The aim here is to find the strain along [001] under uniaxial stress for which TeO2 (P4_12_12) has a minimum direct gap of 4.749 eV, to within 0.005 eV. Calculations were carried out with VASP 6.6.1 at the DD-r2SCANH level. Prior to these calculations, the geometries were optimised with HSE06. Runs are available at -2, -1, 0, +1 and +2 % and at no other settings.

We began at 0 %, which yields 4.798 eV. Since the first value is above the target and its dependence on the setting is not yet known, a second run at -1 % was made. The result is 4.774 eV. From the last two runs, a linear estimate puts the target at approximately -2.0 %. At -2 %, the closest available setting, the value is 4.747 eV. This meets the target within the tolerance, and the search is therefore complete.